## Finding the pressure that gives KZnF3 (cubic perovskite) the wanted longitudinal speed of sound

For KZnF3 (cubic perovskite), I want to know at which pressure the longitudinal speed of sound equals 6.0 km/s to within 0.1 km/s. I run VASP with PBEsol at a series of settings to find out. I have set up calculations at 0, 3, 6 and 12 GPa only. Settings between these values are not possible.

At 0 GPa I get 5.7 km/s. First run: extreme setting, value too low. Remaining settings lie on one side. Run at 3 GPa gives 6.0 km/s. This result lies within the tolerance, and I ended the search at this point.